At which share of P replaced by S does the maximum gap near the Fermi level of CaCd2P2 (P-3m1) reach 1.32 eV, within 0.04 eV? Calculations with r2SCAN in GPAW answer this. Runs are possible only at 0, 8.33, 16.67 and 25 %.

The first run, at 25 %, gives 0.59 eV. The first run used a setting at one end of the range. Its value was too low. Only settings on one side remain. The next run uses 8.33 %. It gives 1.11 eV. A straight line through the last two runs reaches the target near 1.6 %. The nearest available setting is 0 %, which gives 1.31 eV. This meets the target of 1.32 eV. The search took three runs.